The question addressed here is at which biaxial strain in the (0001) plane the density of SiC (P6_3mc) reaches 3.04 g/cm³, within 0.01 g/cm³, and it is answered by PBE calculations in VASP 6.6.1. Calculations are available only at -2.4, -1.2, 0, +1.2 and +2.4 %, so the answer can be given only in terms of these settings.

The first setting tried is 0 %, which gives 3.17 g/cm³. The value obtained so far is too high, and since stretching a crystal usually lowers its density, the next run was placed at +2.4 %, which gave 3.04 g/cm³. Since this agrees with the target of 3.04 g/cm³ within the tolerance, no further runs are needed.